### Tuning the strain normal to the plane of Mg2Zn3O5 (Cm) through the biaxial strain in the (001) plane

To find the biaxial strain in the (001) plane at which Mg2Zn3O5 (Cm) attains a strain normal to the plane of -3.120 %, within 0.300 %, we performed a series of r2SCAN calculations with VASP. Since runs are possible only at -2.4, -1.2, +1.2 and +2.4 %, the answer is restricted to these values.

Starting at +1.2 %, we obtain -1.610 %.

It is known that a crystal that is stretched in a plane usually gets thinner across it. As the current result was too high, this pointed to +2.4 % as the next setting, and the run there gave -3.310 %.

This is close enough to the target of -3.120 % to fall within the tolerance, which ended the search.

An interpolation between the calculated points places the exact value of -3.120 % at approximately +2.27 %.